Find the strain along [010] under uniaxial stress for which the uniaxial stress of AlGa2InP2N2 (P2) is −1.84 GPa, to within 0.20 GPa. The uniaxial stress comes from r2SCAN calculations in VASP. The available settings are -2, -1, +1 and +2 %. There are no runs at any other setting.

Starting point: +2 %, which gives 2.06 GPa. The value so far is too high. Since more stretching needs more tensile stress, the next setting to try is +1 %, on the side that this points to. It gives 1.00 GPa. A linear estimate from the last two runs gives about −1.7 %. The closest available setting is −2 %, and it gives −1.91 GPa. This lies within the tolerance of the target, and the search is done.

Here are all the runs from above, in the order they were done.

| strain (%) | uniaxial stress (GPa) |
|---|---|
| 2 | 2.06 |
| 1 | 1.00 |
| −2 | −1.91 |